### Setting the strain normal to the plane of BaCeO2F2 (R3m) by biaxial strain in the (10-10) plane

Which biaxial strain in the (10-10) plane gives BaCeO2F2 (R3m) a strain normal to the plane of -1.241 %? A deviation of up to 0.100 % is accepted. The strain normal to the plane is calculated with PBE in VASP. The available settings are -1, -0.5, +0.5 and +1 %. No others can be computed.

The first setting tried is -0.5 %. It yields 0.672 %. The result is too high, and a crystal that is stretched in a plane usually gets thinner across it. So +0.5 % is the next setting. It yields -0.612 %.

By a linear estimate, the target lies at about +0.99 %. The closest available setting is +1 %, and it gives -1.180 %. That is within the tolerance, so no further run is needed. Total: three runs.